Screening crystals of space group R3m by elastic constant C13

The search covers 11 crystals of space group R3m. Target: an elastic constant C13 of 20.2 GPa, within 5.0 GPa. Each candidate is calculated in turn, with PBEsol in the unnamed plane-wave code.

The mean nearest-neighbour distance of every candidate is known from earlier calculations. It is listed below.

| candidate | mean nearest-neighbour distance (Å) |
|---|---|
| Zn4CdSe2S3 | 2.358 |
| Tl3SbSe3 | 2.815 |
| ScZnAsSe | 2.477 |
| Al3GaInN5 | 1.920 |
| MoSiC2 | 1.924 |
| Al2GaIn2P5 | 2.394 |
| TiNbN2 | 1.984 |
| MgTe | 2.787 |
| Hg5TeSeS3 | 2.589 |
| ZrSn2N4 | 2.112 |
| ZrNbMoC2 | 2.179 |

Earlier results for crystals of space group R3m show a trend. Those with a larger mean nearest-neighbour distance mostly have a lower elastic constant C13. This guides the choice. The search starts with ZrNbMoC2. The result is 145.8 GPa. Too high. Tl3SbSe3, with a larger mean nearest-neighbour distance of 2.815 Å, comes next. It yields 18.9 GPa. This is the crystal sought. The search ends.